The target is a lattice parameter a of 6.47 Å for ScRuP (P-62m), within 0.01 Å. The corresponding share of Sc replaced by Zr is located by a sequence of PBE calculations in VASP 6.6.1. Within the present scheme, calculations are possible exclusively at 0, 33.3, 66.7 and 100 %.

A first calculation at 66.7 % gives 6.52 Å. The first result lies above the target, but the direction in which to proceed cannot be inferred from one run. At 100 %, the value is 6.47 Å. The target is reached at 100 %, where the value is 6.47 Å. In total, two runs were required.